The volume per atom of ReWSe2S2 (P3m1) is to be brought to 17.18 Å³, within 0.07 Å³, by choosing the pressure. The calculations use VASP with PBE+D3(BJ). Calculations can be done at 0, 1.5, 3, 4.5 and 6 GPa and at no other setting.

The first run, at 0 GPa, gives 18.32 Å³. It is known that pressure lowers the volume per atom. With the current value too high, the search continues at 3 GPa, which yields 17.48 Å³. A straight line through the last two runs reaches the target at about 4.1 GPa. The nearest setting available is 4.5 GPa, which gives 17.17 Å³. This agrees with 17.18 Å³ to within the tolerance, and the search is complete.